For Zn2Hg2TeSeS2 (Pm), the biaxial strain in the (001) plane giving a density of 6.34 g/cm³ (within 0.01 g/cm³) is determined by a series of PET-OMat-S runs in UPET 0.3.1. Calculations are available for -1.5, -1, -0.5 and 0 % only.

At 0 %, the first run yields 6.24 g/cm³. The result is too low, and stretching a crystal usually lowers its density. The next setting is therefore -1 %, for which 6.31 g/cm³ is obtained.

A straight line through the last two runs reaches the target at about -1.43 %. The nearest available setting, -1.5 %, gives 6.34 g/cm³. This is within the tolerance, and the search is ended.

For reference, the runs are collected below in chronological order.

| strain (%) | density (g/cm³) |
|---|---|
| 0 | 6.24 |
| -1 | 6.31 |
| -1.5 | 6.34 |